This search aims to find the share of O replaced by S at which WO3 (ReO3 type) attains a volume per atom of 23.04 Å³, to within 0.60 Å³, using PBEsol calculations in VASP 6.6.1. Because the runs could be performed only at 0, 33.3, 50, 83.3 and 100 %, the search for the wanted value is restricted to these settings.

At 33.3 %, the initial run gives 16.97 Å³. That value falls short of the target, but one run alone does not tell which way to move, so we add a run at 83.3 %, which gives 22.66 Å³. That is close enough to the target of 23.04 Å³, and the search is complete after two runs.